The task is to identify, among 13 films with (11-20) faces, one with an electron affinity of 4.411 eV within 0.070 eV. Calculations with HSEsol in the unnamed plane-wave code are carried out for one candidate at a time. All calculations start from structures that had previously been relaxed with PBEsol. Earlier calculations give the following values of the band gap for the candidates.

| candidate | crystal structure | film | band gap (eV) |
|---|---|---|---|
| AlInSbAs(11-20) | P3m1 | 10.8 Å | 1.52 |
| In2TlP3(11-20) | P3m1 | 6.3 Å | 1.14 |
| ScZnAlO4(11-20) | R3m | 8.0 Å | 4.72 |
| Pb5TeSeS3(11-20) | R3m | 8.6 Å | 1.67 |
| Ga2In3As2P3(11-20) | R3m | 8.2 Å | 1.75 |
| Y3AlN4(11-20) | R-3m | 5.0 Å | 0.90 |
| Al4SbAsP2(11-20) | R3m | 4.0 Å | 2.57 |
| Al3InSb3As(11-20) | R3m | 13.0 Å | 0.78 |
| Ga5As3P2(11-20) | R3m | 7.9 Å | 1.62 |
| Zn3Hg2S5(11-20) | R3m | 7.8 Å | 2.40 |
| Ga4Sb2AsP(11-20) | – | 8 Å, P at the surface | 1.35 |
| Mg2Zn3S5(11-20) | R3m | 7.7 Å | 3.90 |
| Mg2Zn2CdS5(11-20) | R3m | 5.9 Å | 3.59 |

For films with (11-20) faces, a larger band gap has mostly been accompanied by a smaller electron affinity in earlier results. This relation is used to direct the search.

1. The search started from Al4SbAsP2(11-20), for which the calculated electron affinity is 3.580 eV.
2. The result lies below the target. Accordingly, In2TlP3(11-20) was selected, whose band gap of 1.14 eV is smaller. Its calculation yielded 4.388 eV.

As this agrees with the target of 4.411 eV, the crystal in question is the one sought, found after two runs.